For MgF2 (rutile), we look for the biaxial strain in the (001) plane that gives a density of 2.97 g/cm³, to within 0.01 g/cm³. Each run is a SevenNet-0 calculation in SevenNet. We can carry out runs at -2, -1, 0, +1 and +2 % and at no other settings.

We begin at 0 % and obtain 3.06 g/cm³.

So far the value is too high. Physics gives a clear hint here: stretching a crystal usually lowers its density. Following that hint, we move to +2 % and obtain 2.97 g/cm³.

This meets the tolerance, and no further runs are needed.